Question: at which share of Br replaced by Cl does the volume per atom of AgBr (rock salt) reach 23.5 Å³, within 0.1 Å³? Calculations with PBE in GPAW answer it. Calculations can be done at 0, 25, 50, 75 and 100 % and at no other settings.

Starting at 0 % gives 24.9 Å³. Because the first run already sits at the end of the available range and its result is too high, the search continues on the one remaining side with 25 %, which yields 24.3 Å³.

Drawing a straight line through the last two results puts the target near 58 %. The closest available setting is 50 %, which gives 23.5 Å³. With 23.5 Å³ at 50 %, the target is reached after three runs.